The aim is to find which of 13 crystals that contain scandium has a formation energy of −0.3735 eV/atom within 0.0800 eV/atom. Calculations with PBEsol in VASP treat the candidates one after the other.

Earlier calculations give the following values of volume per atom for the candidates.

\begin{tabular}{lr}
\hline
candidate & volume per atom (Å³) \\
\hline
BaScNbPbO6 (R3) & 13.553 \\
Y2Sc3InN6 (Cm) & 12.506 \\
ScAl5N6 (P3m1) & 11.079 \\
ScAlFe2O6 (R3) & 9.905 \\
Sc3Ta3Ga2N2 (Amm2) & 15.058 \\
Sc2AlGa3 (R-3m) & 17.041 \\
ScPb2SbS6 (Fm-3m) & 23.365 \\
ScHfAl (P4/nmm) & 21.352 \\
ScIn2Cu3O6 (C2/m) & 13.377 \\
Sc2InN3 (I4/mmm) & 11.689 \\
ScAlAg2 (Heusler) & 17.253 \\
YScGa2N4 (R-3m) & 11.078 \\
Sc4GaInBi2N8 (Cmmm) & 12.540 \\
\hline
\end{tabular}

For crystals that contain scandium, a larger volume per atom mostly goes with a higher formation energy in earlier results. We use this trend to choose the next candidate.

The first candidate is ScAlFe2O6, whose formation energy comes out at −2.3116 eV/atom. This is too low, so we turn to a crystal with a larger volume per atom: ScHfAl, with a volume per atom of 21.352 Å³, gives −0.1926 eV/atom. To bring the value down, we move to ScAlAg2, which has a smaller volume per atom (17.253 Å³). Its result is −0.3680 eV/atom. This crystal is therefore the one we look for, and the search ends.